I looked for the biaxial strain in the (10-10) plane at which Te (P3_221) has a density of 6.625 g/cm³, allowing 0.005 g/cm³ either way, using PBE+D3(BJ) in GPAW. The calculations can only be carried out at -1, -0.5, 0, +0.5 and +1 %, so the answer is limited to these settings.

The first run, at 0 %, gave 6.678 g/cm³.

With the result too high, I relied on the fact that stretching a crystal usually lowers its density. That points towards +1 %, which gave 6.623 g/cm³.

As this is within the tolerance, no further runs were needed. The search took two runs in total.